**Screening crystals of space group Pmn2_1 by bulk modulus**

Which of 13 crystals of space group Pmn2_1 has a bulk modulus of 142.3 GPa, within 5.0 GPa? We calculate the bulk modulus for one candidate at a time with r2SCAN in VASP. For each candidate, the mean nearest-neighbour distance is available from previous calculations and is listed below.

| candidate | mean nearest-neighbour distance (Å) |
|---|---|
| GaAlAs2 | 2.454 |
| GaBPN | 1.772 |
| RuSbAs | 2.528 |
| Al2AsP | 2.391 |
| Cd2TeSe | 2.702 |
| ScInN2 | 2.117 |
| Ag3AsSe4 | 2.452 |
| Ga2AsP | 2.380 |
| RuAsP | 2.345 |
| AlInAs2 | 2.494 |
| HgCdSe2 | 2.664 |
| Cd2SeS | 2.575 |
| In2AsP | 2.578 |

Earlier results for crystals of space group Pmn2_1 show that those with a larger mean nearest-neighbour distance mostly have a lower bulk modulus, and we use this to guide the choice.

We start with RuAsP, which gives 180.4 GPa. The value is too high. RuSbAs has a larger mean nearest-neighbour distance, namely 2.528 Å, so it comes next, giving 143.0 GPa. With this result inside the tolerance, the search has found its crystal after two runs.